To find the pressure that brings the volume per atom of NbCl4 (C2/m) to 23.9 Å³ (tolerance 0.1 Å³), we ran a series of optB88-vdW calculations in SIESTA 5.4.2. Only the settings 0, 0.5, 1 and 2 GPa are accessible in the present set of runs.

Our initial setting of 0 GPa gives 24.6 Å³.

At this stage the result was too high. It is known that pressure lowers the volume per atom, so 0.5 GPa was chosen next, giving 24.0 Å³.

The result agrees with the target of 23.9 Å³ within the tolerance, so the search stopped here.